### The maximum zone-centre phonon frequency without LO shift of crystals that contain silicon and the search for a target value

Among 12 crystals that contain silicon, the aim was to find one with a maximum zone-centre phonon frequency without LO shift of 412.8 cm⁻¹, within 10.0 cm⁻¹. Each candidate was calculated separately with HSE06 in the unnamed code.

The known mean atomic mass of the candidates is listed in the next table.

```
candidate,structure,mean atomic mass (u)
ZnCdSi2As4,I-4,66.7
Fe2PtSi,F-43m,83.7
In2CdSiO6,R-3,46.6
Cd2Si2AsP3,C2,56.1
V3WSi2,Fmm2,65.5
SiSn,P6_3mc,73.4
SiSn,P3m1,73.4
NbSi2,Fddd,49.7
WSi2,Fddd,80.0
TiSi,Pnma,38.0
MnCu2SiS4,Pmn2_1,42.3
HfTa2SiC4,P3m1,77.1
```

Earlier results showed a trend for crystals that contain silicon: those with a higher mean atomic mass mostly had a lower maximum zone-centre phonon frequency without LO shift. This guided which candidate was tried.

The first calculation was for In2CdSiO6, and the result was 745.7 cm⁻¹.

Because the result was too high, the search turned to a higher mean atomic mass. Fe2PtSi, with a mean atomic mass of 83.7 u, gave 257.1 cm⁻¹.

This was too low, so a crystal with a lower mean atomic mass was chosen next: V3WSi2, whose mean atomic mass was 65.5 u. It gave 509.4 cm⁻¹.

To bring the value down, a candidate with a higher mean atomic mass was needed. The choice was HfTa2SiC4, at 77.1 u, and its result was 724.5 cm⁻¹.

The result for HfTa2SiC4 did not follow the rule of thumb and moved away from the target. Other factors besides the mean atomic mass must have played a part, and the search went on. Since the result was above the target, I moved to a higher mean atomic mass and took WSi2 (80.0 u). This gave 419.7 cm⁻¹.

The result was within the tolerance, so this crystal was the one looked for.